### Finding the shear strain between [110] and [001] that gives GaAs (zinc blende) the mean nearest-neighbour distance we want

We want the shear strain between [110] and [001] at which the mean nearest-neighbour distance of GaAs (zinc blende) reaches 2.4250 Å, within 0.0020 Å, and we find it with Tersoff calculations in LAMMPS. The settings we can actually compute are 0, +2.25, +4.5 and +6.75 %, and that is the full list.

The first run, at 0 %, gives 2.4477 Å. Starting at an end of the range, we get a value that is too high. That leaves one direction to search in. +2.25 % comes next and gives 2.4363 Å. A straight line through the last two runs hits the target at about +4.5 %. The nearest setting we can use is +4.5 %, and it gives 2.4254 Å. Close enough: the result sits within the tolerance, so the search ends here.